## Finding a target net spin moment per atom among crystals that contain ruthenium

Here is how I searched the 9 crystals that contain ruthenium for one with a net spin moment per atom of 0.59 μB, to within 0.02 μB. Each net spin moment per atom was calculated separately with MS2 in VASP.

The table below lists the density of states near the Fermi level of each candidate, taken from earlier calculations.

```
candidate         structure  DOS within 0.2 eV of the Fermi level (states/eV per atom)
Ba2NbRuO6            P4/mmm                                                      0.204
CdNi2Ru             Heusler                                                      0.856
TaRuPb2O6            P4/mmm                                                      0.223
AgRu                 P4/mmm                                                      0.975
GaNi2Ru             Heusler                                                      0.931
SrRuO3     cubic perovskite                                                      0.223
SrRuS3     cubic perovskite                                                      0.583
BaRuO3     cubic perovskite                                                      0.263
CoRuSiGe               P4mm                                                      0.235
```

For crystals that contain ruthenium, earlier results show the density of states near the Fermi level and net spin moment per atom mostly rise together: where the density of states near the Fermi level is higher, the net spin moment per atom is mostly larger as well. That guided the choice.

1. My first choice was SrRuO3, and its net spin moment per atom turned out to be 0.40 μB.
2. To bring the value up, the next candidate needed a higher density of states near the Fermi level, so I took CdNi2Ru (0.856 states/eV per atom), which gave 0.59 μB.

That makes this crystal the one being looked for, and the search stops here.